This example asks at which pressure the width of the top valence band of SnS2 (CdI2 type) equals 2.19 eV, to within 0.03 eV. We answer it by calculations in the unnamed code with PBEsol. Calculations are available only at the following settings: -2, -1, 0, 0.3, 0.7 and 1.5 GPa.

We start at 1.5 GPa and obtain 2.48 eV. Since the first run already sat at one end of the range of settings and its value was too high, the remaining candidates all lie on one side of it. Of these, 0 GPa comes next, and it gives 2.13 eV. From a straight line through the two most recent results, the target lies at about 0.26 GPa. So the next run is at 0.3 GPa, the nearest available setting. It gives 2.20 eV. The result lies within the tolerance, so no further runs are needed.

For reference, the runs described above are collected in the following table, in the order they were carried out.

| pressure (GPa) | top valence band width (eV) |
|---|---|
| 1.5 | 2.48 |
| 0 | 2.13 |
| 0.3 | 2.20 |